# Finding the pressure at which Ti2AlMoC2 (P6_3mc) reaches a given density

At which pressure does Ti2AlMoC2 (P6_3mc) have a density of 5.504 g/cm³, within 0.010 g/cm³? The calculations below, done with PBE in SIESTA, answer this. Settings other than 0, 2.5, 5 and 7.5 GPa cannot be run.

At 0 GPa, the first run gives 5.359 g/cm³.
The value so far is too low. Since pressure raises the density, the next run was 5 GPa, which gave 5.503 g/cm³.
That is within the tolerance of the target, so the search ends here.